Finding the pressure that gives Cu3Au (Cu3Au type) a wanted change in volume per atom

At which pressure does the change in volume per atom of Cu3Au (Cu3Au type) reach −2.31 %, within 0.20 %? This is answered with EAM calculations in LAMMPS 22 Jul 2025. The calculations are limited to 5, 10, 15 and 20 GPa, and no other settings are possible.

Run 1 is at 10 GPa. It gives −3.97 %.
The result lies below the target. To find the direction, a second point is calculated at 15 GPa. It gives −5.52 %.
From the last two results, a straight line meets the target at roughly 4.6 GPa. The run at 5 GPa, the closest available, gives −2.18 %.
That is close enough to the target −2.31 %, and the search ends after three runs.